Which of 10 crystals that contain carbon has a lattice thermal conductivity at 300 K of 112.4 W/(m K), within 8.0 W/(m K)? We calculate the lattice thermal conductivity at 300 K for one candidate at a time, with PET-OMat-S in UPET 0.3.1.

The mean atomic mass of every candidate is already known. The table lists it.

```
candidate	structure	mean atomic mass (u)
K2PdC2	P-3m1	42
CaCO3	R-3c	20
CaCdC2O6	R-3	27
Al2CO	P-4m2	20
Si3C5	P-43m	18
Be2C	antifluorite	10
CaZnC2O6	R-3	23
CO2	P4_12_12	15
SiC3	P-4m2	16
SiC	P6_3mc	20
```

We draw on earlier results for crystals that contain carbon. In these, a higher mean atomic mass mostly means a lower lattice thermal conductivity at 300 K. That steers the choice.

We start with CaCO3. The result is 4.3 W/(m K). This is too low. So we pick a crystal with a lower mean atomic mass: Be2C, with 10 u. It gives 107.3 W/(m K). That matches the target of 112.4 W/(m K), and we stop here after two runs.